Among 12 crystals that contain tin, which one reaches a band gap of 1.84 eV within 0.10 eV? The band gap is calculated for a single candidate at a time, using PBEsol+D3(BJ) in SIESTA. The crystal structures had been relaxed with PBEsol before these calculations.

The mean atomic mass of each candidate is already known and is listed below.

| candidate | structure | mean atomic mass (u) |
|---|---|---|
| Si3SnO8 | C2/m | 27.58 |
| Sn3N4 | P6_3/m | 58.88 |
| SnO2 | I4/m | 50.24 |
| ZnSnN2 | R3m | 53.03 |
| ZnAg2SnS4 | I-42m | 66.01 |
| Zn2GeSnO6 | R3 | 41.81 |
| Mg2SiSnN4 | I-4 | 31.43 |
| Ge3SnO8 | Immm | 38.72 |
| Zn4SiSnO8 | I-4 | 38.31 |
| MgSnBi2O6 | P4/mmm | 65.70 |
| La2MgSnO6 | P4/mmm | 51.68 |
| ZnSnO3 | R-3 | 46.42 |

To choose the next candidate, we rely on a trend seen in earlier results for crystals that contain tin: a higher mean atomic mass mostly comes with a smaller band gap. The first candidate is Ge3SnO8, and its band gap comes out as 0.97 eV. Too low, so we move to a lower mean atomic mass and try Si3SnO8 (27.58 u). Its result is 3.14 eV. A linear estimate from the last two results places the target near a mean atomic mass of 34.25 u. The closest remaining candidate is Mg2SiSnN4, at 31.43 u, which gives 2.24 eV. To bring the result down, we choose Zn4SiSnO8, whose mean atomic mass is higher at 38.31 u. The calculation gives 1.85 eV. The value agrees with the target within the tolerance, and the search is complete after four runs.